### Target band gap search across crystals that contain zirconium

This search covers 11 crystals that contain zirconium. The aim is a band gap of 3.14 eV, within 0.10 eV, calculated with WC in SIESTA, one crystal after another. Earlier calculations supply the mean nearest-neighbour distance of the candidates. They appear in the following table.

| candidate | structure | mean nearest-neighbour distance (Å) |
|---|---|---|
| ZrHfC2 | C2/m | 2.319 |
| MgScZr6Si8 | C2 | 2.576 |
| Mg2ZrHfO6 | P4/mmm | 2.194 |
| Sr2ZrPbO6 | P4/mmm | 2.248 |
| ZrWN2 | P-6m2 | 2.109 |
| ZrNF | half-Heusler | 2.239 |
| Zr2HfN3 | P2_1/m | 2.249 |
| ZrSi5C6 | P3m1 | 1.924 |
| SrCaZr2O6 | Cmmm | 2.171 |
| ZrHfN2 | P4/mmm | 2.269 |
| ZrTiO4 | P-4m2 | 1.990 |

Among crystals that contain zirconium, a larger mean nearest-neighbour distance mostly goes with a smaller band gap, according to earlier results. The search uses this to pick candidates. We start with MgScZr6Si8 and get 0.00 eV. We need a higher value and turn to SrCaZr2O6, with a smaller mean nearest-neighbour distance of 2.171 Å. It returns 3.17 eV. We stop at SrCaZr2O6, whose value of 3.17 eV meets the target. The search takes two runs.